Which biaxial strain in the (001) plane brings the volume per atom of Lu4CoSn8 (Pmm2) to 24.07 Å³, within 0.02 Å³, was established by successive MACE-MPA-0 calculations with MACE 0.3.16. Calculations are available only at -0.5, 0, +0.5 and +1 %, so the search is confined to these settings.

The value obtained at +1 %, the starting point, is 24.39 Å³. Because stretching a crystal usually gives it more volume, a result that is too high points to the side of the range where 0 % lies, and the run at that setting gave 24.17 Å³. From the last two runs, a linear estimate puts the target at roughly −0.45 %. The closest setting that can be used is −0.5 %, where the value is 24.07 Å³. That result falls within the tolerance, which brought the search to an end.